Selection by mean nearest-neighbour distance within crystals that contain iron

The task is to identify, among 9 crystals that contain iron, one with a mean nearest-neighbour distance of 2.62 Å within 0.01 Å. Calculations with PET-OMat-S in UPET 0.3.1 are carried out for one candidate at a time.

Each candidate's mean atomic mass, known beforehand, is given in the following table.

| candidate | structure | mean atomic mass (u) |
|---|---|---|
| Fe2NiPt5 | I4/mmm | 143.2 |
| FeRu | R-3m | 78.5 |
| TmInFe2 | Heusler | 98.9 |
| Mn2FeCo | Immm | 56.2 |
| MnFeNi2 | Pmmm | 57.0 |
| FeNi2 | P2/m | 57.7 |
| MnFe3Co10 | P3m1 | 58.0 |
| Al2FeIr | Heusler | 75.5 |
| Fe9Pd2Pt | Cmmm | 75.9 |

Within crystals that contain iron, earlier results suggest that the mean nearest-neighbour distance is mostly larger where the mean atomic mass is higher. The candidates are chosen with this in mind.

The first candidate is FeNi2, whose mean nearest-neighbour distance comes out as 2.48 Å.

The last result is too low, so a crystal with a higher mean atomic mass was taken next: FeRu, with a mean atomic mass of 78.5 u. It gave 2.62 Å.

The calculation for FeRu gave 2.62 Å, which meets the target. This completes the search after two runs.